For GeSe2 (I-42d), the aim is an effective electron mass of 0.602 mₑ, within 0.020 mₑ, by adjusting the pressure. Each run is calculated with mBJ in VASP. The geometries come from an earlier relaxation with HSE06. No settings other than 0, 2, 4, 6 and 8 GPa were accessible to the calculations.

A first calculation at 4 GPa gives 0.460 mₑ. Since the value is too low and one run leaves the direction open, the next run is at 0 GPa, giving 0.815 mₑ. Drawn through the last two runs, a straight line meets the target at about 2.4 GPa. The next run is at 2 GPa, the nearest setting, and gives 0.597 mₑ. This is close enough to the target, and three runs suffice.